## Finding the biaxial strain in the (010) plane that gives NbW3S8 (Imm2) the density I want

The question is at which biaxial strain in the (010) plane the density of NbW3S8 (Imm2) reaches 6.97 g/cm³, within 0.02 g/cm³, and r2SCAN+D3(BJ) calculations in VASP 6.6.1 are used to find it. Keep in mind that the available settings are limited to -3, -2, -1 and 0 %.

Starting at 0 %, the calculation yields 6.84 g/cm³. Because stretching a crystal usually lowers its density, a result that is too low points toward -1 %. Running that setting gives 6.96 g/cm³. That meets the target within the tolerance, so we can stop here.